AlRu (CsCl type): mean nearest-neighbour distance controlled by pressure

The aim was to find the pressure for which the mean nearest-neighbour distance of AlRu (CsCl type) equals 2.5810 Å within 0.0010 Å. All runs used r2SCAN in GPAW. Calculations are available only at the following settings: 0, 2, 4 and 6 GPa.

At 0 GPa, the calculation gives 2.5881 Å. Because pressure usually brings the atoms closer together, a value that is too high indicates on which side the target lies. The next run was therefore made at 4 GPa and yielded 2.5731 Å. The straight line through the last two points meets the target at roughly 1.9 GPa. We therefore ran 2 GPa, the nearest available setting, and obtained 2.5805 Å. The result is within the tolerance, so no further runs were required.